Finding the strain along [110] under uniaxial stress that gives CaO (rock salt) a chosen volume per atom

For CaO (rock salt), the volume per atom is to reach 13.419 Å³, within 0.010 Å³. The strain along [110] under uniaxial stress needed for this is found with PBEsol calculations in the unnamed plane-wave code. The calculations cover only the settings -1.6, -0.8, 0, +0.8 and +1.6 %.

The first setting is 0 %. It gives 13.542 Å³. So far the value is too high. It is known that stretching a crystal usually gives it more volume. The search therefore moves to −1.6 %, which gives 13.421 Å³. That is within the tolerance, so no further run is needed.